## Picking out a crystal of wanted Young's modulus from crystals that contain zinc

Using VASP 6.6.1 with PBEsol, we calculate the Young's modulus of 10 crystals that contain zinc one at a time, until one reaches 131.35 GPa within 6.00 GPa. Below, each candidate is listed with its volume per atom from earlier calculations.

| candidate | volume per atom (Å³) |
|---|---|
| Mg2ZnCdO4 (R-3m) | 10.35 |
| Zn4TeSe2S (P-42m) | 22.89 |
| MgZn2SeS2 (I-4m2) | 21.36 |
| NaZn3 (Cu3Au type) | 16.96 |
| MgZnSn (half-Heusler) | 21.43 |
| LiZnC12 (P6/mmm) | 11.71 |
| HfZnCu2 (Heusler) | 14.09 |
| Hf4Zn3SnO12 (Im-3) | 11.76 |
| MgZn (Pmma) | 17.15 |
| Zn3CdSe4 (Cm) | 23.84 |

Earlier results for crystals that contain zinc show that those with a larger volume per atom mostly have a lower Young's modulus. This guides the choice of candidates.

Starting from MgZn, the calculated Young's modulus is 51.74 GPa. Below target, so we choose a smaller volume per atom. LiZnC12 (11.71 Å³) gives 172.09 GPa. The linear estimate from the last two results is a volume per atom of about 13.55 Å³. HfZnCu2, with 14.09 Å³, is nearest among those left and gives 128.15 GPa. The search is therefore over: this crystal meets 131.35 GPa.